### Finding the thickness of a film with (100) faces for a set work function in GaSb (I-4m2)

This entry finds the thickness of a film with (100) faces at which the work function of GaSb (I-4m2) reaches 4.55 eV, within 0.02 eV. Calculations with LDA in VASP 6.6.1 supply each value. The geometries rest on a prior relaxation with PBEsol, a different method from the one used for the values. Runs are possible at 8.2, 10.9, 13.6 and 16.4 Å only.

The initial setting is 10.9 Å, and the result is 4.61 eV. That exceeds the target. To learn which way to go, a second run at 13.6 Å follows and returns 4.55 eV. With this result inside the tolerance, the search concludes after two runs.